Out of 11 crystals of space group P4/mmm, which one has a density of states near the Fermi level of 0.93 states/eV per atom, to within 0.03 states/eV per atom? I calculated the candidates one by one with rSCAN in VASP 6.6.1. All structures used here come from an earlier relaxation with PBE.

The mean atomic mass is already known for every candidate, as listed below.

```
candidate  mean atomic mass (u)
ZrWN2                        76
Ba2TaFeO6                    61
HfWN2                        98
NbAu                        145
BaAl2SnO6                    41
Mn2NiAg                      69
TiWN2                        65
LiPdPt6                     160
ZnSnSe2                      86
AgBiSe2                     119
Ba2VSnO6                     54
```

To choose the next candidate, it helps that for crystals of space group P4/mmm a higher mean atomic mass has mostly gone with a higher density of states near the Fermi level in earlier results.

Starting with HfWN2, the calculated density of states near the Fermi level is 0.54 states/eV per atom. Since the result is too low, I moved to a crystal with a higher mean atomic mass, namely NbAu (145 u), which gives 0.94 states/eV per atom. This crystal matches the target within tolerance, which ends the search.